To find the biaxial strain in the (0001) plane that gives Si3Ge5 (P3m1) a density of 4.12 g/cm³ (within 0.01 g/cm³), we ran a series of PBE calculations in GPAW 26.7.0. Only the settings 0, +0.5, +1 and +1.5 % can be used here, so any value in between has to be judged from these runs.

Run 1 is at +1.5 % and yields 4.03 g/cm³. The current value is too low, and stretching a crystal usually lowers its density. This points to +1 % as the next setting. The run gives 4.06 g/cm³. A linear estimate from the last two runs puts the target near 0.00 %. We run at 0 %, the closest available setting, and get 4.13 g/cm³. This is acceptably close to the target of 4.12 g/cm³, so the search is complete.